### Target defect formation energy: a search through hydrogen interstitials in crystals that contain selenium

Which of 9 hydrogen interstitials in crystals that contain selenium reaches a defect formation energy of 1.54 eV? A deviation of up to 0.04 eV is accepted. The candidates are calculated one after the other, using PBE+D3(BJ) in GPAW.

The maximum shift of a host atom of each candidate is known from earlier calculations. The values are listed below.

| candidate | crystal structure | defect | max. shift of a host atom (Å) |
|---|---|---|---|
| HfTiSe4 | P-3m1 | H interstitial, cell of 25 atoms | 0.151 |
| W2SeS3 | P3m1 | H interstitial, cell of 25 atoms | 0.086 |
| GaSe | R3m | H interstitial, cell of 29 atoms | 0.540 |
| Ga4TeSe2S | P3m1 | H interstitial, cell of 33 atoms | 0.392 |
| WSe2 | P6_3/mmc | H interstitial, cell of 25 atoms | 0.088 |
| VMoSe2S2 | P3m1 | H interstitial, cell of 25 atoms | 0.046 |
| InSe | P-6m2 | H interstitial, −2% biaxial strain in the (0001) plane, cell of 33 atoms | 0.501 |
| GaInSe2 | R3m | H interstitial, cell of 29 atoms | 0.569 |
| Mo4Se3S5 | Pm | H interstitial, cell of 25 atoms | 0.062 |

Guide for the search: earlier results for hydrogen interstitials in crystals that contain selenium. In these, the defect formation energy is mostly higher where the maximum shift of a host atom is larger.

The first candidate is the H interstitial in InSe. Its defect formation energy comes out as 1.49 eV. The last result is too low. A crystal with a larger maximum shift of a host atom is next. This is the H interstitial in GaSe, with a maximum shift of a host atom of 0.540 Å. It gives 1.54 eV. With 1.54 eV, the H interstitial in GaSe matches the target of 1.54 eV. No further candidates are calculated.